## The transverse speed of sound of crystals that contain aluminium and the search for a match

We look among 10 crystals that contain aluminium for a transverse speed of sound of 2.60 km/s, within 0.02 km/s. The transverse speed of sound is computed for a single candidate at a time, using GFN1-xTB in tblite. We already know the mean atomic mass of all candidates. Here it is.

```
candidate	mean atomic mass (u)
Al2Ga2InP5 (Cm)	46
AlGa2AsP2 (C222_1)	51
AlGa5As4P2 (P1)	61
Al3Ga5As4P4 (Cm)	53
AlGaInAs3 (Cc)	73
AlIn5P6 (P-4m2)	66
Al2In2AsP3 (Cmm2)	56
GaAl3As4 (P-43m)	56
AlGa4As4N (I-4m2)	62
Al3Ga4As7 (Cm)	63
```

Earlier results for crystals that contain aluminium show a pattern. Those with a higher mean atomic mass mostly have a lower transverse speed of sound. This guides the choice of the next candidate.

Al3Ga4As7 comes first. It gives 2.52 km/s. To bring the value up, we need a lower mean atomic mass. AlGa4As4N has 62 u and gives 2.47 km/s. AlGa4As4N breaks the rule of thumb. Its result is further from the target. Other things besides the mean atomic mass matter. The search continues. To bring the value up, we need a lower mean atomic mass. AlGa5As4P2 has 61 u and gives 2.60 km/s. This crystal is the one that was sought, and the search stops.